Which value of the share of Ta replaced by Hf gives Ta3Si2Ge4 (C222) the required lattice parameter b

In this exercise we ask at which share of Ta replaced by Hf the lattice parameter b of Ta3Si2Ge4 (C222) reaches 8.827 Å, within 0.010 Å. We answer it with PET-OMat-S calculations in UPET 0.3.1. Only the settings 0, 33.3, 66.7 and 100 % are open to us, so we work with these.

The first run, at 0 %, gives 8.563 Å.

We began at one end of the range and got a value below the target. The search can only continue in one direction now. Trying 33.3 % gives 8.631 Å.

That step helped but fell short. Going on to 66.7 % gives 8.711 Å.

Since the last change went the right way but not far enough, the next setting is 100 %. It gives 8.822 Å.

This is within the tolerance, so the search ends here.